From 17 crystals that contain sodium, a crystal with a bulk modulus of 84.12 GPa, within 4.00 GPa, was sought. Each candidate was calculated individually with MACE-MPA-0 in MACE.

Earlier calculations had given the mean nearest-neighbour distance of every candidate. These values are collected in the following table.

| candidate | structure | mean nearest-neighbour distance (Å) |
|---|---|---|
| NaEuGa6 | P4/mmm | 3.019 |
| Na12CuAgAu2O8 | Amm2 | 2.147 |
| Na2AlGaSi4O12 | C2 | 1.737 |
| NaLiLa2Sn4O12 | Pm | 2.128 |
| Na2La2Sb2O | Imm2 | 2.706 |
| Na2AgI3 | P-3m1 | 3.176 |
| NaPbO2 | P4/mmm | 2.305 |
| NaCdAgSiS4 | I-4 | 2.336 |
| K3Ba2NaSn2O8 | P1 | 2.305 |
| Na2VBiO6 | R3 | 2.018 |
| Na5In3O4 | I4/mmm | 2.273 |
| NaAuBrCl | R3m | 2.647 |
| NaLaSO | P4/nmm | 2.558 |
| NaLiLa2Hf4O12 | P1 | 2.130 |
| Na6CuAuO4 | Cmmm | 2.117 |
| Na8TiSn3O12 | C2 | 2.163 |
| NaLiFe2Sb2 | P4mm | 2.731 |

Earlier results for crystals that contain sodium had shown a tendency for those with a larger mean nearest-neighbour distance to have a lower bulk modulus, and the search made use of this. A first calculation for NaLiFe2Sb2 yielded a bulk modulus of 37.74 GPa. The value was below the target. A crystal with a smaller mean nearest-neighbour distance, Na5In3O4 at 2.273 Å, was calculated next and yielded 40.11 GPa. The result was too low, so a crystal with a smaller mean nearest-neighbour distance was chosen next: Na2AlGaSi4O12, with a mean nearest-neighbour distance of 1.737 Å. It gave 117.53 GPa. From the last two results, a straight line indicated a mean nearest-neighbour distance of about 1.968 Å. Of the crystals not yet calculated, Na2VBiO6 (2.018 Å) was closest and gave 83.84 GPa. This matched the target of 84.12 GPa within the tolerance, so this crystal was the one being looked for.